**Finding the biaxial strain in the (0001) plane that gives ZrNCl (R-3m) a wanted effective electron mass**

For ZrNCl (R-3m), we search for the biaxial strain in the (0001) plane that yields an effective electron mass of 0.74 mₑ, allowing a deviation of 0.01 mₑ. Each trial is a calculation with rev-vdW-DF2 in VASP 6.6.1. The settings available for the runs are limited to -4.5, -3, -1.5 and 0 %.

Starting at −1.5 %, we obtain 0.82 mₑ.

This is too high, and a single run does not tell us which way to move, so a second run is made at −3 %. It gives 0.78 mₑ.

From the last two points, a straight line hits the target at about −4.5 %. Running at −4.5 %, as close as the settings allow, yields 0.74 mₑ.

This lies within the tolerance of the target, so the search ends here.